### A crystal with a prescribed bulk modulus from among crystals that contain strontium

Among 15 crystals that contain strontium, I looked for one with a bulk modulus of 29.94 GPa within 5.00 GPa, calculating the bulk modulus with MACE-MPA-0 in MACE for one candidate at a time.

Table 1 lists the formation energy of each candidate, taken from earlier calculations.

| candidate | structure | formation energy (eV/atom) |
|---|---|---|
| NaSr2BrO6 | Fm-3m | -1.54 |
| BaSrHfTiO6 | Pmm2 | -3.39 |
| Sr2TiMoS6 | I4/m | -1.26 |
| SrPd3Pt2 | Cmmm | -0.47 |
| Sr3PN | Pm-3m | -0.80 |
| SrTi2SnO6 | Amm2 | -2.90 |
| Sr3SiO | Imma | -1.38 |
| BaSrHfTiO6 | F-43m | -3.38 |
| SrZrAl2O6 | P-3m1 | -3.05 |
| SrCa2BiP | P4/mmm | -0.90 |
| BaSrTaInO6 | I4/mmm | -2.76 |
| SrAl2SnO6 | P4/mmm | -2.43 |
| SrMnIn2 | I4/mmm | -0.01 |
| BaSrIrO4 | I4mm | -2.03 |
| SrHf2PbO6 | P4/mmm | -3.12 |

The choice of candidates was guided by earlier results for crystals that contain strontium, in which a higher formation energy was mostly accompanied by a lower bulk modulus.

My first calculation was for NaSr2BrO6, giving 92.45 GPa. With the result too high, I selected SrPd3Pt2, which has a higher formation energy of -0.47 eV/atom. It yielded 116.13 GPa. With SrPd3Pt2, the value went the wrong way, despite the rule of thumb. I conclude that the formation energy is not all that counts, and I continued with the remaining candidates. Since the result is above the target, the next candidate was SrMnIn2, with a higher formation energy of -0.01 eV/atom. This gave 31.86 GPa. The crystal thus meets the criterion, and the search was complete after three runs.